### Search over biaxial strain in the (001) plane for a target volume per atom in W2MoSi3Ge3 (I4mm)

Goal: find the biaxial strain in the (001) plane at which the volume per atom of W2MoSi3Ge3 (I4mm) reaches 14.143 Å³, within 0.040 Å³. Calculations with PBEsol in VASP are used to answer this. Available settings for the runs: -2, -1, 0, +1 and +2 %, and no others.

Starting point −2 % yields 13.703 Å³. Result too low at this point. It is known that stretching a crystal usually gives it more volume. Following that, −1 % was tried and gave 13.909 Å³. From the last two runs, a linear estimate gives roughly +0.1 %. The closest setting that can be run is 0 %, and it yields 14.123 Å³. That is within tolerance, so the search stops here.